### Finding the strain along [100] under uniaxial stress at which SiGeSn2O8 (C2) reaches a wanted transverse strain

This search targets a transverse strain of 0.25 % (within 0.03 %) for SiGeSn2O8 (C2), varying the strain along [100] under uniaxial stress. All runs use PBEsol in VASP 6.6.1. Runs can be performed at -3, -1.5, +1.5 and +3 %, but not at any intermediate setting.

The first calculation, at −1.5 %, yields 0.19 %. Given that a crystal that is stretched in one direction usually shrinks across it, we step from a result that is too low to −3 %. There we find 0.32 %. No available setting meets the tolerance. The neighbours −3 % and −1.5 % bracket the target of 0.25 %, and −1.5 % comes closest at 0.19 %. Linear interpolation puts the target near −2.2 %.